Which of 12 tin-doped crystals that contain nitrogen has a change in volume per atom of −0.489 %, within 0.100 %? We calculate the change in volume per atom for one candidate at a time with MACE-MPA-0 in MACE 0.3.16. Known values of the distance to the site's neighbours from earlier calculations are given for all candidates in the table below.

\begin{tabular}{lrrr}
\hline
candidate & crystal structure & defect & mean distance to neighbours (Å) \\
\hline
Si3Ge3N8 & P3 & Sn-doped, cell of 28 atoms & 2.017 \\
HfN & rock salt & Sn-doped, cell of 32 atoms & 2.283 \\
InB2N3 & P3m1 & Sn-doped, cell of 48 atoms & 2.117 \\
Ca3SbN & Pm-3m & Sn-doped, cell of 35 atoms & 3.452 \\
AlN & wurtzite & Sn-doped, cell of 48 atoms & 2.079 \\
AlGa3In4N8 & Pm & Sn-doped, cell of 32 atoms & 2.104 \\
Hf2TiCN2 & P-3m1 & Sn-doped, cell of 24 atoms & 2.294 \\
TaNb3N4 & P-6m2 & Sn-doped, cell of 32 atoms & 2.300 \\
Zr4Ni2N & Fd-3m & Sn-doped, cell of 28 atoms & 2.698 \\
Sc3InN4 & Cmmm & Sn-doped, cell of 32 atoms & 2.255 \\
Ti2NbN3 & I4/mmm & Sn-doped, cell of 30 atoms & 2.151 \\
GaIn5N6 & P31m & Sn-doped, cell of 36 atoms & 2.132 \\
\hline
\end{tabular}

Earlier results for tin-doped crystals that contain nitrogen show that those with a larger distance to the site's neighbours mostly have a smaller change in volume per atom. This guides the choice of the next candidate.

For Sn-doped Ti2NbN3, the first candidate, the calculation gives 1.471 %.

We need a lower value and therefore a larger distance to the site's neighbours. The next candidate, Sn-doped TaNb3N4 (2.300 Å), yields 1.067 %.

Since the value is above the target, the next choice is Sn-doped Zr4Ni2N, whose distance to the site's neighbours is larger at 2.698 Å. The result is −0.556 %.

The search ends with this crystal, which meets the target after three runs.